Worked example: the biaxial strain in the (111) plane at which ZrCu (CsCl type) reaches a given density

Here the biaxial strain in the (111) plane is varied until the density of ZrCu (CsCl type) lies within 0.020 g/cm³ of 7.839 g/cm³. Every run uses EAM and the program LAMMPS 22 Jul 2025. The settings at which a run can be made are -1.5, 0, +1.5 and +3 %, and none besides.

A first calculation at +3 % yields 7.377 g/cm³. As the current value is too low and stretching a crystal usually lowers its density, the search moves to 0 %. This gives 7.681 g/cm³. Drawing a straight line through the two most recent results, we expect the target near −1.6 %. We therefore run at −1.5 %, the closest setting to hand, and obtain 7.841 g/cm³. This lies within the tolerance, so we are finished after three runs.

Collecting the runs together in the order in which they were made gives the following table.

```
strain (%)  density (g/cm³)
3                     7.377
0                     7.681
−1.5                  7.841
```